### A target density for SiC (zinc blende) and the strain along [110] under uniaxial stress that yields it

Which strain along [110] under uniaxial stress gives SiC (zinc blende) a density of 3.158 g/cm³? A result within 0.005 g/cm³ counts as a hit. Runs are made with SevenNet-l3i5 in SevenNet. Settings in between cannot be run. The allowed settings are -3, -1.5, 0, +1.5 and +3 %.

A first run at +1.5 % gives 3.144 g/cm³. The last result was too low. The next step follows from the fact that stretching a crystal usually lowers its density. We therefore try -1.5 %. The run gives 3.196 g/cm³. The last two runs give a linear estimate of about +0.7 %. The nearest available setting is 0 %. There we get 3.169 g/cm³. The search ends without a match. The results for 0 % and +1.5 % lie on either side of 3.158 g/cm³. Both miss the tolerance. We report 0 %, with 3.169 g/cm³, as the closest. Between the two results, a straight line reaches 3.158 g/cm³ at about +0.7 %.